We looked for a crystal with a formation energy of -0.4502 eV/atom, give or take 0.0070 eV/atom, among 10 crystals of space group Pm that contain phosphorus. Candidates were calculated one by one with PBEsol in VASP 6.6.1. The table below gives the known mean atomic mass of each candidate.

| candidate | mean atomic mass (u) |
|---|---|
| Al3Ga2InP6 | 43 |
| Al2Ga2SbP3 | 51 |
| AlGaIn2P4 | 56 |
| Al2In4Sb2PN3 | 69 |
| AlIn3PN3 | 56 |
| AlGa2InP4 | 51 |
| Ga2In2SbAsP2 | 78 |
| Al4SbAs2P | 51 |
| Al3GaSbAs2P | 57 |
| In3AsP2 | 80 |

In earlier results for crystals of space group Pm that contain phosphorus, the ones with a higher mean atomic mass have mostly had a higher formation energy too. We use this to pick the next candidate.

The first candidate is Al3GaSbAs2P, with a formation energy of -0.3279 eV/atom. That is too high, so next comes a crystal with a lower mean atomic mass: Al3Ga2InP6, at 43 u. It gives -0.4463 eV/atom. This is the crystal the search was after, found after two runs.